Goal of this search: a minimum direct gap of 4.133 eV for Y2O3 (Ia-3), with a tolerance of 0.005 eV. The setting varied is biaxial strain in the (001) plane. Calculations use PBEsol in VASP. The choice of settings is fixed. Calculations can be done at -1.2, 0, +1.2 and +2.4 %, and at no other values.

The search begins at -1.2 %, with a result of 4.148 eV.

The first run used the setting at one end of the range. Its result was too high. Only settings on one side remain, so 0 % comes next. It gives 4.135 eV. It meets the tolerance. In total the search took two runs.